Our goal is to find, among 11 films that contain gallium, a crystal with an electron affinity of 4.9 eV, to within 0.1 eV. The electron affinity is calculated with r2SCAN+rVV10 in VASP 6.6.1, one candidate at a time. We took the structures as relaxed with r2SCAN and did not relax them again.

Here is the band gap for each candidate, known from earlier calculations:

| candidate | crystal structure | film | band gap (eV) |
|---|---|---|---|
| Ga3AsN2(110) | Cmc2_1 | 10.3 Å | 1.5 |
| GaAlAs2(11-20) | R3m | 6.0 Å | 0.6 |
| GaInS3(110) | C2/m | 11.0 Å | 0.5 |
| Ga2AsN(11-20) | R3m | 7.2 Å | 0.8 |
| Ga2InSb3(100) | I-4m2 | 8.8 Å | 0.7 |
| AlGaS3(010) | Cc | 12.8 Å | 2.5 |
| GaSb(10-10) | wurtzite | 15.2 Å | 0.6 |
| Al2GaN3(11-20) | P-3m1 | 8.7 Å | 0.9 |
| GaInAsN(11-20) | P3m1 | 7.5 Å | 0.8 |
| Ga2O3(0001) | R-3c | 9.0 Å | 3.5 |
| GaBN2(11-20) | P3m1 | 8.6 Å | 2.4 |

Earlier results for films that contain gallium show that those with a larger band gap mostly have a smaller electron affinity, and we use this to guide the choice.

The first candidate is Ga2AsN(11-20), which gives 4.4 eV. With the value below the target, GaInS3(110) is tried next for its smaller band gap of 0.5 eV. The result is 5.3 eV. The result exceeds the target, so a larger band gap is needed. Ga2InSb3(100) has 0.7 eV and gives 4.0 eV. This is below the target. The next crystal is GaAlAs2(11-20), whose band gap of 0.6 eV is smaller. It gives 4.9 eV. This result is close enough to 4.9 eV, which makes it the crystal we were after.